In this example we ask at which biaxial strain in the (0001) plane the mean nearest-neighbour distance of TaNbC2 (P-6m2) reaches 2.2425 Å, within 0.0010 Å. We answer the question with calculations using WC in GPAW. Only the settings -1.5, -0.75, 0, +0.75 and +1.5 % are available for the calculations.

A first calculation is made at +0.75 %. The result is 2.2633 Å. The value so far is too high. We know that stretching a crystal usually moves its atoms apart, so the next setting to try is −0.75 %. It gives 2.2492 Å.

If we draw a straight line through the last two runs, it meets the target at roughly −1.46 %. We therefore take the nearest available setting, −1.5 %, and obtain 2.2423 Å. This meets the target of 2.2425 Å: at −1.5 %, the value is 2.2423 Å. In total, three runs were needed.

To close this part, the runs are shown once more in a single table, in the order in which they were done.

```json
[
  {"strain (%)": 0.75, "mean nearest-neighbour distance (Å)": 2.2633},
  {"strain (%)": -0.75, "mean nearest-neighbour distance (Å)": 2.2492},
  {"strain (%)": -1.5, "mean nearest-neighbour distance (Å)": 2.2423}
]
```